The goal is the share of Os replaced by Ru at which OsSi (CsCl type) has a Grüneisen parameter of 2.187, to within 0.006. Runs use PBEsol in VASP. Runs are restricted to 0, 25, 50, 75 and 100 %, and no other settings can be requested.

At 50 %, the calculation gives 2.248. The value is too high. With a single point the direction is unclear, so we try 25 %, which gives 2.281. A straight line through the two latest runs hits the target near 96 %, so the next run is at 100 %. It gives 2.185. The search ends at 100 % with 2.185, matching 2.187, after three runs.